Crystals of space group R3m: looking for a chosen minimum optical phonon frequency

Using MACE-MPA-0 in MACE, we go through 11 crystals of space group R3m one by one, looking for a minimum optical phonon frequency of 98.37 cm⁻¹ within 3.00 cm⁻¹. Below is the bulk modulus of each candidate, as found in earlier calculations.

| candidate | bulk modulus (GPa) |
|---|---|
| InB4Sb5 | 83.8 |
| Mg2Zn2CdSe5 | 47.8 |
| TaVSiC | 176.1 |
| Zr2Hf3CN4 | 262.9 |
| Mg2Zn2CdS5 | 58.9 |
| Ga2In3As2P3 | 61.6 |
| AlGaO3 | 202.3 |
| GePb5C4 | 66.2 |
| NbWSiC | 169.5 |
| BeHgS2 | 61.8 |
| GaIn6P7 | 68.2 |

In earlier results for crystals of space group R3m, the ones whose bulk modulus is higher mostly have a minimum optical phonon frequency that is higher, so the bulk modulus is a useful guide here.

To start, we calculate AlGaO3 and get 165.10 cm⁻¹. The result is too high, so the next bulk modulus should be lower. InB4Sb5 has 83.8 GPa. It gives 31.47 cm⁻¹. That is too low, so a crystal with a higher bulk modulus is next: TaVSiC, whose bulk modulus is 176.1 GPa. It gives 100.42 cm⁻¹. So this is the one, and no further candidates need checking.